Goal: find, among 11 sheets that contain selenium, a crystal with an electron affinity of 4.418 eV, within 0.040 eV. We run PBE+D3(BJ) in the unnamed code on one candidate at a time. Here is the mean nearest-neighbour distance of each candidate, from earlier calculations:

| candidate | form | mean nearest-neighbour distance (Å) |
|---|---|---|
| Nb2SeS3Br4 | single layer | 2.43 |
| HfPt2Se6 | single layer | 2.54 |
| Bi2TeSe2 | single layer | 2.94 |
| ZrHf2Se6 | 2 layers | 2.67 |
| Hf4PtSe2S8 | single layer | 2.52 |
| Bi2Se3 | 3 layers | 2.90 |
| PtSnSe4 | single layer | 2.56 |
| ZnCd3Se4 | 3 layers | 2.62 |
| As2Se3 | 3 layers | 2.53 |
| Al2SeS | 2 layers | 2.38 |
| HfSeS | 5 layers | 2.58 |

Looking at earlier results for sheets that contain selenium, we see that a larger mean nearest-neighbour distance usually comes with a larger electron affinity. That tells us where to look.

First up is HfSeS: 5.133 eV.

Since the result is above the target, we pick Al2SeS with its smaller mean nearest-neighbour distance of 2.38 Å. That gives 4.160 eV.

The linear estimate from the last two results says mean nearest-neighbour distance should be about 2.43 Å. We take Nb2SeS3Br4, with 2.43 Å, the closest left, and get 4.167 eV.

Since the result is below the target, we pick HfPt2Se6 with its larger mean nearest-neighbour distance of 2.54 Å. That gives 4.430 eV.

This one meets the target of 4.418 eV within the tolerance, which makes it the crystal we were after.